Search of crystals of space group P3m1 for a wanted lattice thermal conductivity at 300 K

Which of these 10 crystals of space group P3m1 has a lattice thermal conductivity at 300 K of 39 W/(m K), give or take 3 W/(m K)? One candidate at a time, PBEsol calculations in VASP answer that.

From earlier calculations, the Debye temperature of each candidate is already known:

```json
[
  {"candidate": "Al2GaInSb4", "elastic Debye temperature (K)": 240.88},
  {"candidate": "GaInP2", "elastic Debye temperature (K)": 345.96},
  {"candidate": "Sc2InN3", "elastic Debye temperature (K)": 429.38},
  {"candidate": "Ga2InN3", "elastic Debye temperature (K)": 500.12},
  {"candidate": "MgCdHgTe3", "elastic Debye temperature (K)": 154.73},
  {"candidate": "Al4Sb3As", "elastic Debye temperature (K)": 293.37},
  {"candidate": "AlBPN", "elastic Debye temperature (K)": 904.00},
  {"candidate": "BeHgS2", "elastic Debye temperature (K)": 277.09},
  {"candidate": "MgBeCdS3", "elastic Debye temperature (K)": 299.57},
  {"candidate": "ZnCd2S3", "elastic Debye temperature (K)": 248.17}
]
```

Going by earlier results for crystals of space group P3m1, those with a higher Debye temperature mostly have a higher lattice thermal conductivity at 300 K. This guides which one to try.

The first candidate is MgCdHgTe3, and its lattice thermal conductivity at 300 K comes out as 2 W/(m K). With the last result too low, Al4Sb3As follows (Debye temperature 293.37 K, which is higher), and it gives 22 W/(m K). From a linear estimate, the target should be near a Debye temperature of 411.21 K. Among the remaining crystals, Sc2InN3 (429.38 K) is closest and gives 47 W/(m K). A straight line through the last two results puts the target at a Debye temperature of about 385.86 K. Of those left, GaInP2 comes nearest (345.96 K), and it gives 41 W/(m K). Close enough: this is the crystal that was wanted.